Calculations with PET-OMat-S+D3(BJ) in UPET were used to determine the biaxial strain in the (0001) plane for which CdZnS2 (P3m1) reaches a mean nearest-neighbour distance of 2.365 Å, within 0.002 Å. Calculations are available only at -2.4, -1.2, 0, +1.2 and +2.4 %, so the answer is limited to these settings.

At +1.2 %, the starting point, the result is 2.393 Å.

Given that stretching a crystal usually moves its atoms apart, a value that is too high points toward -1.2 %, and the run there gave 2.374 Å.

By a linear estimate from the last two results the target lies near -2.3 %, so the next run was at -2.4 %, the closest available, giving 2.365 Å.

This lies within the tolerance around the target of 2.365 Å, so the search ends after three runs.

For reference, the runs just described are summarised below in the order in which they were performed.

```
strain (%)  mean nearest-neighbour distance (Å)
1.2                                       2.393
-1.2                                      2.374
-2.4                                      2.365
```